Target: a minimum direct gap of 5.29 eV ± 0.20 eV. Candidates: 11 crystals that contain germanium. Method: HSE06, VASP, one candidate per run. Geometries were taken from a prior relaxation with PBE. The mean atomic mass of each candidate is already known and is listed below.

| candidate | structure | mean atomic mass (u) |
|---|---|---|
| NaGeN | P6_3mc | 37 |
| Si5Ge8Sn3 | Cm | 67 |
| ZrPtGe | half-Heusler | 120 |
| Ti2GeO6 | C2 | 29 |
| TiGe2SnO6 | R3m | 41 |
| Sc2ZrGeO7 | Cmc2_1 | 33 |
| Si6GeSn | P3m1 | 45 |
| Ge3Sn3N8 | R3 | 49 |
| TiCd2GeO6 | R3 | 44 |
| ScNbGe2O6 | Amm2 | 38 |
| ZrHfGe2O8 | I-4 | 45 |

Within crystals that contain germanium, the mean atomic mass and the minimum direct gap have so far tended to move in opposite directions, those with a higher mean atomic mass mostly having a smaller minimum direct gap. This informs the selection.

The search starts with Ge3Sn3N8, which gives 1.67 eV.

This is too low, so a crystal with a lower mean atomic mass is taken next: Ti2GeO6, with 29 u. It gives 5.36 eV.

This is the crystal that was sought, and the search ends.